The task is to find, among 13 crystals of three elements, a crystal with a band gap of 2.345 eV, to within 0.200 eV. Each candidate is calculated separately with r2SCAN in GPAW. Before these calculations, each structure had been relaxed with PBEsol.

The table below gives the mean atomic mass of each candidate, which is known in advance.

| candidate | structure | mean atomic mass (u) |
|---|---|---|
| CoNiSi2 | Pmc2_1 | 43 |
| Al3InO6 | Cm | 29 |
| CaMgS2 | R-3m | 32 |
| Na3YCl6 | R-3 | 37 |
| Pb6SeS5 | P-3m1 | 124 |
| InAuBi | half-Heusler | 174 |
| Ge2Bi2Te5 | Cm | 133 |
| SiP2O7 | P2_1/c | 20 |
| In3AsP2 | Cmc2_1 | 80 |
| NbCu3Se4 | P-43m | 75 |
| RbAg3Br4 | Pm-3m | 91 |
| Ca4As2O | I4/mmm | 47 |
| CsLaCl4 | R-3m | 69 |

Among crystals of three elements, a higher mean atomic mass has mostly gone with a smaller band gap in earlier results. This helps us decide which candidate to try.

We start the search with SiP2O7 and obtain 6.254 eV. We are above the target, so the next crystal should have a higher mean atomic mass. RbAg3Br4 fits, with 91 u, and gives 1.387 eV. From the last two points, a straight line gives a mean atomic mass of about 77 u for the target. We pick NbCu3Se4, whose mean atomic mass of 75 u is nearest, and obtain 1.524 eV. We are below the target, so the next crystal should have a lower mean atomic mass. Ca4As2O fits, with 47 u, and gives 1.563 eV. The result falls short of the target. So we look for a lower mean atomic mass and take Al3InO6, with 29 u. Its result is 2.093 eV. No crystal turned up this time. Taken together, the results and the search rule point to a mean atomic mass between 20 u and 29 u. Yet every candidate still untried lies outside that interval. So the search closes here, and the best result remains that of Al3InO6, with 2.093 eV.